## Tuning the mean nearest-neighbour distance of SiGe5C2 (P3m1) by thickness of a film with (11-20) faces

Target: a mean nearest-neighbour distance of 2.09 Å ± 0.01 Å for SiGe5C2 (P3m1). Parameter varied: thickness of a film with (11-20) faces. Method: PET-OMAD-S, UPET 0.3.1. Calculations can be carried out at the following settings only: 3.6, 5.4, 7.2 and 9 Å.

An initial run at 7.2 Å returns 2.11 Å.

Above target, direction unknown. Second run at 9 Å: 2.13 Å.

Since the last step increased the distance to the target, the search turns to the other side, at 5.4 Å, where the result is 2.09 Å.

The result agrees with the target of 2.09 Å to within the tolerance, so the search is complete after three runs.

The table below records every run in the sequence in which it was made.

| thickness (Å) | mean nearest-neighbour distance (Å) |
|---|---|
| 7.2 | 2.11 |
| 9 | 2.13 |
| 5.4 | 2.09 |